This section records a search for the pressure that brings the lattice parameter c of ZnCd3Pb2Se6 (P4/mmm) to 16.8947 Å, with a tolerance of 0.0070 Å. All runs use r2SCAN in the unnamed code. Calculations are available only at the following settings: 0, 0.5, 1, 1.5 and 2 GPa.

Starting at 1 GPa, the result is 16.9649 Å. It is known that pressure usually shortens the lattice parameters. With the current value too high, the next run therefore uses 2 GPa and returns 16.8965 Å. This value is acceptable, being within the tolerance, and the search concludes with two runs in all.